The aim is to find, among 11 crystals that contain phosphorus, a crystal whose minimum direct gap is 0.779 eV to within 0.070 eV. The minimum direct gap was computed with HSE06 in PySCF, one candidate at a time. Before these calculations, the structures were relaxed with a different method, r2SCAN. The table below lists the mean atomic mass of each candidate, which is already known.

```json
[
  {"candidate": "HfPN3 (Amm2)", "mean atomic mass (u)": 50.30},
  {"candidate": "B2AsP (R3m)", "mean atomic mass (u)": 31.88},
  {"candidate": "InP (zinc blende)", "mean atomic mass (u)": 72.90},
  {"candidate": "Al4SbAs2P (I-4)", "mean atomic mass (u)": 51.31},
  {"candidate": "BaP (P-6m2)", "mean atomic mass (u)": 84.15},
  {"candidate": "Al4As3P (Amm2)", "mean atomic mass (u)": 45.46},
  {"candidate": "In2AsP (Pmn2_1)", "mean atomic mass (u)": 83.88},
  {"candidate": "K3P (P6_3/mmc)", "mean atomic mass (u)": 37.07},
  {"candidate": "In4SbAsP2 (Pmm2)", "mean atomic mass (u)": 89.74},
  {"candidate": "GaP (wurtzite)", "mean atomic mass (u)": 50.35},
  {"candidate": "In4As3P (Amm2)", "mean atomic mass (u)": 89.38}
]
```

The choice is guided by earlier results for crystals that contain phosphorus: those with a higher mean atomic mass mostly have a smaller minimum direct gap.

Starting with In4SbAsP2, we obtain a minimum direct gap of 0.300 eV. Too low a value calls for a lower mean atomic mass. The next candidate is In2AsP, at 83.88 u, and it gives 0.641 eV. The value lies below the target. A crystal with a lower mean atomic mass is therefore next: InP, whose mean atomic mass is 72.90 u. It gives 1.226 eV. We ended the search at this point. Both the values obtained so far and the rule used to pick candidates indicate that the wanted crystal should have a mean atomic mass between 72.90 u and 83.88 u. No candidate left untried lies in this window. The nearest value came from In2AsP (0.641 eV).